Finding the pressure that gives HfCl3 (P6_3/mcm) a target mean nearest-neighbour distance

Which pressure brings the mean nearest-neighbour distance of HfCl3 (P6_3/mcm) to 2.505 Å, within 0.001 Å? The answer is sought with r2SCAN+D3(BJ) in GPAW. Calculations are available only at the following settings: 0, 0.5, 1, 1.5 and 2 GPa.

A first calculation at 0 GPa yields 2.518 Å. So far the result is too high. It is known that pressure usually brings the atoms closer together. The search therefore continues with 0.5 GPa and obtains 2.514 Å. A straight line through the last two runs reaches the target at about 1.62 GPa. The nearest available setting is 1.5 GPa, which gives 2.508 Å. From the last two runs, a linear estimate gives about 2.00 GPa. The closest available setting, 2 GPa, yields 2.505 Å. That falls within the tolerance, which ends the search. It took four runs in total.

The table below lists every run described above, in the order in which it was made.

| pressure (GPa) | mean nearest-neighbour distance (Å) |
|---|---|
| 0 | 2.518 |
| 0.5 | 2.514 |
| 1.5 | 2.508 |
| 2 | 2.505 |